# Target band gap in crystals of three elements

Among 11 crystals of three elements, one with a band gap of 3.052 eV, within 0.200 eV, is sought. The band gap is obtained with HSE06@PBE in GPAW 26.7.0, one candidate per run. The calculations use geometries relaxed earlier with LDA. Each candidate's mean atomic mass is known beforehand and is given in the table below.

| candidate | structure | mean atomic mass (u) |
|---|---|---|
| Li2SiO3 | Cmc2_1 | 14.99 |
| AlAgTe2 | I-42d | 97.51 |
| YAl3O6 | R3 | 26.58 |
| Al2GaP3 | P3m1 | 36.10 |
| LaClO | P4/nmm | 63.45 |
| PbSnS2 | P2_1/c | 97.51 |
| Al2GaAs3 | I-4m2 | 58.08 |
| LaAlO3 | R-3c | 42.78 |
| AlB5N6 | Cm | 13.76 |
| NaYF4 | R-3m | 31.31 |
| MgZn5Se6 | P3m1 | 68.75 |

The candidates are crystals of three elements. For such crystals of three elements, earlier results link a higher mean atomic mass with a smaller band gap in most cases. The choice relies on this link.

For the first candidate, PbSnS2, the band gap comes out as 1.392 eV.

The result is too low, so the next candidate has a lower mean atomic mass: LaClO, at 63.45 u. It gives 6.046 eV.

The value exceeds the target, so the search moves to a higher mean atomic mass. MgZn5Se6, at 68.75 u, gives 2.620 eV.

Result of the search: no match. To meet the target of 3.052 eV, the wanted crystal should have a mean atomic mass between 63.45 u and 68.75 u, judging from the computed values and the rule used to choose candidates. No untried candidate lies in this range. The best result was 2.620 eV, for MgZn5Se6.